This search seeks the biaxial strain in the (0001) plane for which CdTiO3 (R-3) has a static permittivity of 20.16, with a tolerance of 0.20. Each run is a PBEsol calculation performed in VASP 6.6.1. Within this study, a crystal can be evaluated at -2, -1, 0, +1 and +2 % only.

The search begins at 0 %, where the result is 21.56. As the result exceeds the target and its dependence on the setting is not yet known, a second point is taken at -1 %, which gives 20.79. A straight line through the last two results reaches the target at about -1.8 %. The nearest available setting, -2 %, gives 20.19. This agrees with the target of 20.16 within the tolerance, and the search ends after three runs.